Goal: find, among 9 tellurium-doped crystals, a crystal whose change in volume per atom is 1.4 % within 0.1 %. Calculations use Stillinger-Weber in LAMMPS 22 Jul 2025, one candidate at a time.

Previous calculations give these distances to the site's neighbours for the candidates.

<table>
<tr><th>candidate</th><th>crystal structure</th><th>defect</th><th>mean distance to neighbours (Å)</th></tr>
<tr><td>ZnCdSeS</td><td>R3m</td><td>Te-doped, cell of 28 atoms</td><td>2.65</td></tr>
<tr><td>HgS</td><td>zinc blende</td><td>Te-doped, cell of 32 atoms</td><td>2.74</td></tr>
<tr><td>Cd4Se3S</td><td>P3m1</td><td>Te-doped, cell of 32 atoms</td><td>2.73</td></tr>
<tr><td>Zn2CdSe3</td><td>P3m1</td><td>Te-doped, cell of 24 atoms</td><td>2.62</td></tr>
<tr><td>ZnCdSe2</td><td>P3m1</td><td>Te-doped, cell of 32 atoms</td><td>2.66</td></tr>
<tr><td>Zn2SeS</td><td>P-4m2</td><td>Te-doped, cell of 32 atoms</td><td>2.59</td></tr>
<tr><td>Cd3Hg3Se5S</td><td>P3m1</td><td>Te-doped, cell of 36 atoms</td><td>2.75</td></tr>
<tr><td>Cd4Hg2Se5S</td><td>P3m1</td><td>Te-doped, cell of 36 atoms</td><td>2.75</td></tr>
<tr><td>Cd2SeS</td><td>P3m1</td><td>Te-doped, cell of 36 atoms</td><td>2.73</td></tr>
</table>

Within tellurium-doped crystals, earlier results mostly pair a larger distance to the site's neighbours with a smaller change in volume per atom. The selection follows this.

The search starts with Te-doped Zn2SeS, whose change in volume per atom comes out at 2.3 %. The result lies above the target, so the search moves to a larger distance to the site's neighbours. Te-doped Cd2SeS, at 2.73 Å, gives 1.2 %. Since this falls short, a candidate with a smaller distance to the site's neighbours is chosen: Te-doped ZnCdSe2 (2.66 Å), which returns 1.5 %. That matches the target within tolerance, and the search ends with this crystal.